At which share of C replaced by Si does CN (Pnnm) reach a lattice parameter c of 2.5013 Å, within 0.0200 Å? We settle this with PET-MAD-S 1.6 calculations done in UPET 0.3.1. The calculations can be done at 0, 25, 50, 75 and 100 % and at no other settings.

Our first calculation was done at 50 %. It gives 2.6328 Å. That is too high, and one run does not tell us which way to go, so we made a second run at 100 %. It gives 2.8672 Å. Taking a straight line through the last two runs, we expect the target near 22 %. The run at 25 %, the nearest setting available, gives 2.4971 Å. That result falls inside the tolerance, and the search ends after three runs.